**Tuning the maximum gap near the Fermi level of KCl (rock salt) by share of Cl replaced by O**

We ask at which share of Cl replaced by O the maximum gap near the Fermi level of KCl (rock salt) reaches 3.881 eV, within 0.020 eV, and answer with PBEsol calculations in GPAW. Runs are available at 0, 6.25, 12.5 and 25 % and at no other setting.

The first run, at 0 %, gives 5.106 eV. The opening run at the edge of the range returns a value above the target. That leaves settings on one side only, and 6.25 % comes next, with a result of 3.947 eV.

The change points the right way but falls short. We go on to 12.5 % and obtain 3.831 eV. No available setting meets the tolerance. The neighbouring settings 6.25 % and 12.5 % bracket the target of 3.881 eV, yet both miss it. Of the two, 12.5 % comes closest at 3.831 eV. Linear interpolation places the target at about 9.8 %.

We collect all runs in the following table, in the order in which they are made.

| share replaced (%) | max. gap near the Fermi level (eV) |
|---|---|
| 0 | 5.106 |
| 6.25 | 3.947 |
| 12.5 | 3.831 |